# A target band gap among crystals of space group I-4

Which of 13 crystals of space group I-4 has a band gap of 1.527 eV, within 0.300 eV? We calculate the band gap candidate by candidate with G0W0@PBE in VASP. Before these calculations, we relax the crystal structures with PBEsol. We start from the mean atomic mass, which is known for all candidates:

```
candidate	mean atomic mass (u)
AlPO4	20.33
SiGeO4	27.45
GaInTe5	117.51
BPO4	17.63
ScAl2InN4	33.72
AlNO4	17.50
SiPbO4	49.88
Ga5AsP4	54.74
AlBiO4	49.99
BAsO4	24.95
Al5Sb4As	69.69
GaPO4	27.45
YNbSi2O8	30.50
```

Among crystals of space group I-4, a higher mean atomic mass has mostly gone together with a smaller band gap in earlier results, and the search makes use of this.

1. Candidate one is SiGeO4, which yields 7.888 eV.
2. To lower the result, we pick Al5Sb4As, whose mean atomic mass is higher at 69.69 u. The calculation gives 1.686 eV.

This crystal is the one the search looks for, and the search ends after two runs.